The biaxial strain in the (100) plane at which the density of Ga2O3 (C2/m) reaches 5.841 g/cm³, within 0.007 g/cm³, was determined from PBEsol calculations performed with VASP 6.6.1. Runs can be performed only at the settings 0, +1, +2 and +3 %, and no intermediate values are accessible.

A first run at 0 % gave 5.885 g/cm³. The value obtained so far was too high. Since stretching a crystal usually lowers its density, the search moved to +2 %, which gave 5.798 g/cm³.

Linear estimation from the last two runs gives approximately +1.0 %. The calculation was therefore performed at +1 %, the nearest setting available, and gave 5.841 g/cm³. With this value, the target is reproduced within the tolerance, and the search was terminated.